Tuning the band gap of K2HF (P4/mmm) by biaxial strain in the (110) plane

For K2HF (P4/mmm), the biaxial strain in the (110) plane is sought at which the band gap equals 3.886 eV within 0.007 eV. All runs use WC in Elk. All structures were first relaxed with PBEsol. Calculations are available only at the following settings: 0, +1, +2 and +3 %.

A first calculation at 0 % returns 3.973 eV. Too high a value at the very first setting, which lies at one end of the range, leaves settings on one side only. Of these, +2 % is tried next and gives 3.883 eV. That result meets the target of 3.886 eV within the tolerance, so no further runs are needed. For exactly 3.886 eV, interpolating between runs gives a setting of about +1.93 %.